The search covers 10 crystals that contain gallium. Its aim is an effective electron mass of 0.11 mₑ, within 0.01 mₑ. Each step is one calculation with LDA in SIESTA. The structures used here come from an earlier relaxation with PBEsol. The minimum direct gap of every candidate is known from earlier calculations. It is listed below.

\begin{tabular}{lrr}
\hline
candidate & structure & minimum direct gap (eV) \\
\hline
AlGa2In2P5 & R3m & 0.873 \\
Ga3InO6 & R3 & 2.217 \\
Li3Al2GaO6 & C2/m & 5.314 \\
Ga5In2N7 & I-4m2 & 0.894 \\
AlGa5As6 & P3m1 & 0.502 \\
Al4GaSb5 & R3m & 0.602 \\
Sc2GaN3 & P-3m1 & 1.904 \\
Al5GaN6 & P31m & 3.965 \\
Ga2CdS4 & I-4 & 2.247 \\
AlGa2N3 & R3 & 2.740 \\
\hline
\end{tabular}

For crystals that contain gallium, the minimum direct gap and the effective electron mass tend to rise together. A larger minimum direct gap usually means a larger effective electron mass. The search uses this pattern.

For Ga3InO6, the first candidate, the effective electron mass is 0.20 mₑ. The target is lower. Hence Ga5In2N7 is tried, whose minimum direct gap is smaller at 0.894 eV. Its value is 0.11 mₑ. This crystal is the one that was looked for.